### Screening crystals of space group Pmm2 for a target Young's modulus

The question is which of 9 crystals of space group Pmm2 has a Young's modulus of 352.4 GPa, within 10.0 GPa. The Young's modulus is calculated with SevenNet-0 in SevenNet 0.13.0, one candidate after the other.

Earlier calculations give the mean nearest-neighbour distance of every candidate. The values are listed below.

```json
[
  {"candidate": "ZrMoN2", "mean nearest-neighbour distance (Å)": 2.23},
  {"candidate": "Cd2Hg2Te3Se", "mean nearest-neighbour distance (Å)": 2.80},
  {"candidate": "Al6CoNi3Rh2", "mean nearest-neighbour distance (Å)": 2.52},
  {"candidate": "Sr2ZrSnO6", "mean nearest-neighbour distance (Å)": 2.20},
  {"candidate": "NiAu2Pd3Sn2", "mean nearest-neighbour distance (Å)": 2.79},
  {"candidate": "AlGaBiSb", "mean nearest-neighbour distance (Å)": 2.72},
  {"candidate": "CoCuAuPt", "mean nearest-neighbour distance (Å)": 2.67},
  {"candidate": "VW2MoC4", "mean nearest-neighbour distance (Å)": 2.17},
  {"candidate": "Ba2SrZr3O9", "mean nearest-neighbour distance (Å)": 2.26}
]
```

Earlier results for crystals of space group Pmm2 show that those with a larger mean nearest-neighbour distance mostly have a lower Young's modulus. This guides the choice.

We start with NiAu2Pd3Sn2. It gives 24.1 GPa.

Too low. We pick a candidate with a smaller mean nearest-neighbour distance, VW2MoC4 (2.17 Å). The result is 347.0 GPa.

This crystal meets the target of 352.4 GPa. The search ends here.